The task: find, among 14 films with (100) faces that contain molybdenum, a crystal whose surface energy is 2.453 J/m² within 0.080 J/m². We run PBE in VASP, one candidate at a time.

Earlier calculations provide the mean nearest-neighbour distance for every candidate, listed in the following table.

```
candidate       crystal structure   film  mean nearest-neighbour distance (Å)
TaMo(100)                    Cmmm  9.7 Å                                 2.70
W3Mo2(100)                   C2/m  6.5 Å                                 2.62
W2Mo(100)                    Cmmm  9.0 Å                                 2.69
MoSO(100)                    Cmmm  6.9 Å                                 2.03
WMoN2(100)                   Imm2  5.7 Å                                 2.09
TaMoN(100)                 P4/nmm  6.2 Å                                 2.10
CoNiMoSi6(100)               I4mm  7.3 Å                                 2.34
TiMo3CN(100)                 Imm2  6.4 Å                                 2.06
Mo3B2(100)                 P4/mbm  6.0 Å                                 2.10
CrMoO4(100)                  Cmmm  9.7 Å                                 1.89
MoAs(100)                    Pnma  9.1 Å                                 2.55
Ni2WMo2(100)                 C2/m  7.9 Å                                 2.56
PtMo(100)                    Pmma  4.5 Å                                 2.62
CoNiCuMo(100)               I-4m2  5.4 Å                                 2.47
```

In earlier results for films with (100) faces that contain molybdenum, the surface energy was mostly higher where the mean nearest-neighbour distance was larger. This tells us which candidate to try next.

1. We start with CrMoO4(100): 1.143 J/m².
2. Since that is too low, we choose CoNiCuMo(100), with a larger mean nearest-neighbour distance of 2.47 Å, and obtain 2.430 J/m².

So this crystal is the one we were looking for.